# A crystal with the chosen formation energy among crystals that contain iron

Goal: a formation energy of -0.955 eV/atom, within 0.030 eV/atom, among 17 crystals that contain iron. The formation energy comes from PBE+D3(BJ) calculations in GPAW, one candidate at a time.

For each candidate, the table below lists the volume per atom from earlier calculations.

```json
[
  {"candidate": "FeSe2 (P6_3/mmc)", "volume per atom (Å³)": 18.28},
  {"candidate": "FeTe (P4/nmm)", "volume per atom (Å³)": 20.38},
  {"candidate": "Fe2TeSe (P4/nmm)", "volume per atom (Å³)": 18.90},
  {"candidate": "NbFeS4 (P-6m2)", "volume per atom (Å³)": 17.16},
  {"candidate": "FeCoO4 (P2/m)", "volume per atom (Å³)": 10.36},
  {"candidate": "TaFeS4 (P-6m2)", "volume per atom (Å³)": 17.33},
  {"candidate": "FeSe2 (CdI2 type)", "volume per atom (Å³)": 17.84},
  {"candidate": "NbFeAs2Cl2 (P-6m2)", "volume per atom (Å³)": 17.91},
  {"candidate": "TaFeP2Br2 (P-6m2)", "volume per atom (Å³)": 18.07},
  {"candidate": "Fe2AsCl (P4mm)", "volume per atom (Å³)": 17.64},
  {"candidate": "FeS (P4/nmm)", "volume per atom (Å³)": 15.58},
  {"candidate": "Fe4Te3Se (P4mm)", "volume per atom (Å³)": 19.61},
  {"candidate": "TaFeP2Cl2 (P-6m2)", "volume per atom (Å³)": 16.60},
  {"candidate": "FeSe2 (Pnnm)", "volume per atom (Å³)": 16.18},
  {"candidate": "TaFeP2I2 (P-6m2)", "volume per atom (Å³)": 20.65},
  {"candidate": "NbFeW2S8 (P3m1)", "volume per atom (Å³)": 17.30},
  {"candidate": "Fe4Te3S (I4mm)", "volume per atom (Å³)": 19.33}
]
```

Earlier results for crystals that contain iron show that those with a larger volume per atom mostly have a higher formation energy. This guides the choice of the next candidate.

1. The calculation for NbFeW2S8, the first candidate, gives -0.869 eV/atom.
2. Above target. The next choice is TaFeP2Cl2, with a smaller volume per atom of 16.60 Å³, giving -0.429 eV/atom.
3. TaFeP2Cl2 does not follow the rule of thumb: its result moved away from the target. So volume per atom is not the whole story. The search goes on. Since the value is too high, a smaller volume per atom is needed. FeCoO4 has 10.36 Å³ and gives -0.975 eV/atom.

This is the crystal that was looked for, so the search ends here.